### Searching crystals that contain oxygen for a target band gap

In this exercise, the band gap of 13 crystals that contain oxygen is calculated one candidate at a time, using optB88-vdW in SIESTA 5.4.2, until one comes within 0.1 eV of 3.1 eV.

Earlier calculations give the formation energy of each candidate, as listed in the table below.

| candidate | structure | formation energy (eV/atom) |
|---|---|---|
| ZnGeO3 | R-3 | -1.72 |
| CdGe2SnO5 | P3m1 | -1.14 |
| MnO | rock salt | -1.53 |
| KLaZr2O6 | P4/mmm | -3.67 |
| Cu2O | Pn-3m | -0.49 |
| YInSi2O7 | C2 | -2.90 |
| Ca2CuO3 | Immm | -2.54 |
| Ta2CdO6 | C2/m | -2.90 |
| SrZrO3 | cubic perovskite | -3.70 |
| Ba2ZrSnO6 | Fm-3m | -3.21 |
| HfTiO4 | I4_1/a | -3.65 |
| ZrWO5 | I4mm | -2.76 |
| SrZnSO | Cmcm | -2.10 |

Among crystals that contain oxygen, a higher formation energy has mostly gone with a smaller band gap in earlier results. This helps us decide which candidate to try.

We start with MnO. Its band gap is calculated to be 0.0 eV. The value lies below the target, and the next choice is therefore KLaZr2O6, with a lower formation energy of -3.67 eV/atom. Its result is 3.0 eV. That matches the target of 3.1 eV within the tolerance, and the search is complete after two runs.